We have 14 films that contain silicon and want one with a work function of 4.918 eV, allowing 0.060 eV. Calculations with PBEsol in VASP are made for one candidate at a time.

Earlier calculations give the following values of mean nearest-neighbour distance for the candidates.

<table>
<tr><th>candidate</th><th>crystal structure</th><th>film</th><th>mean nearest-neighbour distance (Å)</th></tr>
<tr><td>CoNiSi2(110)</td><td>Pmm2</td><td>6.5 Å</td><td>2.292</td></tr>
<tr><td>Nb3Si3GeAs2(100)</td><td>–</td><td>10 Å, Ge at the surface</td><td>2.566</td></tr>
<tr><td>HfTaNbSi6(001)</td><td>–</td><td>13 Å, Hf at the surface</td><td>2.584</td></tr>
<tr><td>TaMoSi2GeC(100)</td><td>–</td><td>8 Å, C at the surface</td><td>2.238</td></tr>
<tr><td>ZrTiNi2Si4(001)</td><td>–</td><td>10 Å, Zr at the surface</td><td>2.349</td></tr>
<tr><td>Zr2Ti3Si10(001)</td><td>–</td><td>11 Å, Zr at the surface</td><td>2.543</td></tr>
<tr><td>CoNiSi4(110)</td><td>I4_1/amd</td><td>5.7 Å</td><td>2.288</td></tr>
<tr><td>ZrWSi2(010)</td><td>Pmc2_1</td><td>10.0 Å</td><td>2.506</td></tr>
<tr><td>PdPtSiGe(100)</td><td>Pmn2_1</td><td>3.6 Å</td><td>2.413</td></tr>
<tr><td>BSi2As(110)</td><td>I-42d</td><td>9.0 Å</td><td>2.056</td></tr>
<tr><td>WMoSi4(100)</td><td>C2/m</td><td>11.7 Å</td><td>2.549</td></tr>
<tr><td>NiPdSi2(001)</td><td>P2_1</td><td>9.3 Å</td><td>2.382</td></tr>
<tr><td>Ti2Ag2SiGe(100)</td><td>Pmn2_1</td><td>7.6 Å</td><td>2.537</td></tr>
<tr><td>TiSi2(010)</td><td>Fddd</td><td>10.2 Å</td><td>2.505</td></tr>
</table>

To choose the next candidate, we use a trend seen in earlier results for films that contain silicon: where the mean nearest-neighbour distance is larger, the work function is mostly smaller. Our first candidate, NiPdSi2(001), has a work function of 4.585 eV. The result is below the target. We therefore try CoNiSi2(110), with a smaller mean nearest-neighbour distance of 2.292 Å, and obtain 4.913 eV. This value is within the tolerance, so this crystal is the one we wanted.